**Which of the films that contain tellurium has the wanted ionisation energy?**

Question: which of these 8 films that contain tellurium reaches an ionisation energy of 4.715 eV, within 0.030 eV? We answer it with MS2 in VASP, one candidate per run. Before these calculations, the structures were relaxed with a different method, PBEsol.

For each candidate, the band gap is known from earlier work. Here are the values.

| candidate | crystal structure | film | band gap (eV) |
|---|---|---|---|
| Cd3TeSe2(10-10) | – | 11 Å, Te at the surface | 0.997 |
| K4TeC4S3N4(010) | – | 13 Å, Te at the surface | 4.040 |
| Sb4Te5Se(010) | C2/m | 4.2 Å | 1.361 |
| CdTe(110) | – | 14 Å, Te at the surface | 1.519 |
| GePb4Te4Se(11-20) | R3m | 8.8 Å | 0.822 |
| TeSe(100) | C2 | 22.3 Å | 0.420 |
| NaSbTe2(11-20) | R-3m | 10.9 Å | 0.586 |
| Cd3Te2Se(110) | – | 14 Å, Se at the surface | 1.290 |

Among films that contain tellurium, the ionisation energy is mostly higher where the band gap is larger. This is known from earlier results. We choose candidates with it in mind. We start with Sb4Te5Se(010). Its ionisation energy comes out as 5.023 eV. The result is too high. Next comes a crystal with a smaller band gap. We take NaSbTe2(11-20) (0.586 eV) and get 4.556 eV. We draw a straight line through the last two results. It points to a band gap of about 0.850 eV. The closest remaining crystal is GePb4Te4Se(11-20) (0.822 eV). Its result is 4.774 eV. We made three runs toward the target of 4.715 eV. None of them found the wanted crystal. By the search rule and these results, its band gap should be between 0.586 eV and 0.822 eV. There is no untried candidate in this range. The closest was GePb4Te4Se(11-20), with 4.774 eV.